To find the biaxial strain in the (001) plane at which NiPtSiGe (Pm) has a mean nearest-neighbour distance of 2.387 Å (within 0.001 Å), I ran PBE calculations in VASP 6.6.1. Calculations can only be done at -2.4, -1.2, 0, +1.2 and +2.4 %.

A first calculation at 0 % returns 2.384 Å. So far the value is too low. The next setting follows from the fact that stretching a crystal usually moves its atoms apart, which points to +2.4 %. Its result is 2.391 Å. A straight line through the last two runs reaches the target at about +1.0 %. The nearest available setting is +1.2 %, which gives 2.388 Å. The value is acceptably close to 2.387 Å, so no further runs are needed.